The biaxial strain in the (0001) plane is sought at which the volume per atom of WC (WC type) comes to 10.67 Å³, to within 0.02 Å³. Runs use PET-OMat-S with UPET. Calculations are available only at -1, -0.5, 0, +0.5 and +1 %.

Starting at 0 %, the run gives 10.57 Å³. The last result is too low. As stretching a crystal usually gives it more volume, the next candidate is +1 %, whose run gives 10.75 Å³. A linear estimate through the last two points gives about +0.56 %, so the next run is at +0.5 %. It yields 10.66 Å³. The result meets the target of 10.67 Å³ within the tolerance. The search is complete.